Search across crystals of space group P4/mmm for a given density

This workflow searches 11 crystals of space group P4/mmm for a density of 9.9 g/cm³, accepting results within 0.3 g/cm³. Each candidate is calculated in turn with PBEsol in VASP.

For all candidates, the mean atomic mass is available in advance:

```
candidate,mean atomic mass (u)
Al4CuRu,45
Fe5Ni3Pt2,85
LiNiO2,24
Sr2TiIrO6,51
CuMo,80
RuOsSi2,87
Cs2PdCl4,73
Ca2NbBiO6,48
LaAl2BiO6,50
Na4BN2Cl,21
Ba2CrNiO6,48
```

Among crystals of space group P4/mmm, a higher mean atomic mass has mostly gone with a higher density in earlier results. The search uses this to decide which candidate to try.

For the first candidate, Sr2TiIrO6, the result is 7.1 g/cm³. Since the value is too low, Cs2PdCl4 is tried next because of its higher mean atomic mass of 73 u. Its result is 3.4 g/cm³. The result for Cs2PdCl4 moved away from the target, contrary to the rule of thumb, so the mean atomic mass does not determine the outcome on its own. The search continues. Since the value is too low, RuOsSi2 is tried next because of its higher mean atomic mass of 87 u. Its result is 11.5 g/cm³. Linear estimate for the mean atomic mass at the target: about 84 u. Nearest remaining candidate: Fe5Ni3Pt2, at 85 u, giving 11.8 g/cm³. Against the rule of thumb, Fe5Ni3Pt2 takes the value further from the target. Clearly the mean atomic mass is not all that matters, and the search goes on. As the value exceeds the target, a crystal with a lower mean atomic mass is chosen next. This is CuMo, at 80 u, and the result is 9.9 g/cm³. As this falls within the tolerance, the search ends with this crystal after five runs.